# Screening of crystals that contain gold for a wanted density

The search concerns 9 crystals that contain gold, of which one with a density of 7.8 g/cm³ (within 0.3 g/cm³) is wanted. Each density is calculated separately with PBE in GPAW.

The table below gives the mean atomic mass, which is known beforehand for each candidate.

| candidate | mean atomic mass (u) |
|---|---|
| K2Au2I3Br3 (Fmm2) | 109.3 |
| ZnAu (CsCl type) | 131.2 |
| Cu7AuO4 (P2/m) | 58.8 |
| Cu3Au3Sn2 (R-3m) | 127.4 |
| NaAuTe (P4/nmm) | 115.9 |
| AgAu5 (P2/m) | 182.1 |
| CuAuSn8 (C222) | 121.0 |
| Cs2TlAuI6 (P4/mmm) | 142.9 |
| AlAuAsCl (R3m) | 83.6 |

It is known from earlier results for crystals that contain gold that the density is mostly higher when the mean atomic mass is higher. The search is directed accordingly.

For Cu3Au3Sn2, taken first, the density is found to be 12.2 g/cm³. This is too high, so a crystal with a lower mean atomic mass is taken next: K2Au2I3Br3, with 109.3 u. It gives 4.5 g/cm³. A mean atomic mass of about 117.1 u is estimated for the target by a straight line through the last two points. NaAuTe, with 115.9 u, comes nearest and yields 7.4 g/cm³. The value lies below the target. The next candidate, CuAuSn8, has a higher mean atomic mass (121.0 u) and yields 7.9 g/cm³. The target value of 7.8 g/cm³ is reached with this crystal, after four runs in total.